Searching carbon-doped crystals that contain tin for a chosen gap between filled and empty levels

In this example, the question is which of 8 carbon-doped crystals that contain tin has a gap between filled and empty levels of 0.290 eV, within 0.020 eV. We calculate the gap between filled and empty levels for one candidate at a time, using PBEsol in VASP.

Since the distance to the site's neighbours of each candidate was calculated earlier, we can list it right away:

| candidate | crystal structure | defect | mean distance to neighbours (Å) |
|---|---|---|---|
| Si5Sn | Imm2 | C-doped, cell of 30 atoms | 1.9964 |
| Si2SnN4 | Cc | C-doped, cell of 28 atoms | 1.8412 |
| ZnSnN2 | R3m | C-doped, cell of 28 atoms | 2.0863 |
| MgSnN2 | R3m | C-doped, cell of 28 atoms | 2.1412 |
| Ge5SnN8 | R-3m | C-doped, cell of 28 atoms | 2.0439 |
| Si3Sn3N8 | P-6 | C-doped, cell of 28 atoms | 1.8343 |
| GeSnTe2 | R3m | C-doped, cell of 32 atoms | 2.8738 |
| Sn3N4 | P31c | C-doped, cell of 28 atoms | 2.1034 |

For carbon-doped crystals that contain tin, earlier results show a common pattern: when the distance to the site's neighbours is larger, the gap between filled and empty levels is mostly smaller. Let's use that to pick candidates. First on the list is C-doped GeSnTe2, which gives a gap between filled and empty levels of 0.159 eV. That falls short, so the next candidate is C-doped MgSnN2, with a smaller distance to the site's neighbours of 2.1412 Å. Its result is 0.000 eV. Here C-doped MgSnN2 breaks the rule of thumb, since its result lies further from the target. This shows that distance to the site's neighbours is not everything, so we keep searching. Because the result is too low, we choose C-doped Si3Sn3N8, whose distance to the site's neighbours of 1.8343 Å is smaller. Its result is 0.570 eV. A straight line through the last two results puts the target at a distance to the site's neighbours of about 1.9851 Å. Among the crystals left, C-doped Si5Sn comes nearest (1.9964 Å), and it gives 0.284 eV. That value is close enough to the target of 0.290 eV, and this crystal is the one the search was after. It took four runs.